Finding the strain along [100] under uniaxial stress that gives Mg5ZnS6 (C2/m) a chosen uniaxial stress

Which strain along [100] under uniaxial stress gives Mg5ZnS6 (C2/m) a uniaxial stress of −1.440 GPa, within 0.300 GPa? Calculations with WC, carried out in SIESTA, settle this. No settings other than -2, -1, +1 and +2 % can be run.

The initial run is made at −2 % and gives −2.651 GPa.

Because more stretching needs more tensile stress, the search can respond to a value that is too low in a definite way. It continues with −1 %. That run gives −1.306 GPa.

This result is within the tolerance. No further run is needed.

An interpolation between the runs places the exact value of −1.440 GPa near −1.10 %.